The biaxial strain in the (0001) plane at which YNb3Mn3Ge6 (P6mm) attains a given maximum atomic spin moment

The biaxial strain in the (0001) plane is sought at which YNb3Mn3Ge6 (P6mm) has a maximum atomic spin moment of 2.044 μB, within 0.004 μB, using calculations with PBEsol in the unnamed plane-wave code. Calculations are available only at -1.6, -0.8, 0, +0.8 and +1.6 %.

A first calculation at 0 % gives 2.024 μB. The value falls short of the target, and the way to go is not yet known. A run at -1.6 % gives 1.983 μB.

A straight line through the last two runs reaches the target at about +0.78 %. The nearest available setting, +0.8 %, gives 2.045 μB. The result meets the target of 2.044 μB within the tolerance, so the search stops here.